Electron affinity of LiBr (wurtzite) versus thickness of a film with (10-10) faces: search for a target value

For LiBr (wurtzite), the thickness of a film with (10-10) faces giving an electron affinity of 2.15 eV (within 0.02 eV) is determined by PBEsol calculations in VASP. The available settings are limited to 3.6, 7.2, 10.7 and 14.3 Å.

We start at 10.7 Å and obtain 2.22 eV. Too high, and the direction is not yet known. A probe at 7.2 Å gives 2.16 eV. The result meets the target of 2.15 eV within tolerance, so the search stops here, after two runs.